### Cr2GaC (P6_3/mmc): finding the right strain along [1-100] under uniaxial stress for a target density

So for Cr2GaC (P6_3/mmc), we're looking for the strain along [1-100] under uniaxial stress where the density comes out at 6.92 g/cm³, within 0.01 g/cm³. The runs are MACE-MPA-0, done in MACE 0.3.16. The choices are -3, -1.5, 0, +1.5 and +3 %. Those are the only settings we can run.

Start with 0 %. It comes out at 6.87 g/cm³. The last value was too low. We know stretching a crystal usually lowers its density. That tells us the side to search. -1.5 % is next, and it gives 6.92 g/cm³. So the answer is -1.5 %, with 6.92 g/cm³. We needed two runs to get there.